For SiGe3 (P-4m2), we search for the biaxial strain in the (001) plane that gives a mean nearest-neighbour distance of 2.4781 Å within 0.0030 Å, calculating each setting with PBE in CP2K 2026.2. Keep in mind that calculations are available only at -3, -1.5, 0, +1.5 and +3 %, so the answer has to be one of these settings.

We start at −3 % and obtain 2.4194 Å. So far the result is too low. Recall that stretching a crystal usually moves its atoms apart. Following that, we try −1.5 % next and obtain 2.4350 Å.

A straight line through the last two runs reaches the target at about +2.6 %. The nearest available setting is +3 %, which gives 2.4840 Å. With the target bracketed by −1.5 % and +3 %, we choose +1.5 % between them and get 2.4673 Å. We have run out of settings. The results for +1.5 % and +3 %, two neighbours in the list, bracket the target of 2.4781 Å, but each misses it by more than the tolerance allows. The nearer one is +3 % with 2.4840 Å. Linear interpolation between the two suggests a value of about +2.5 % would hit the target.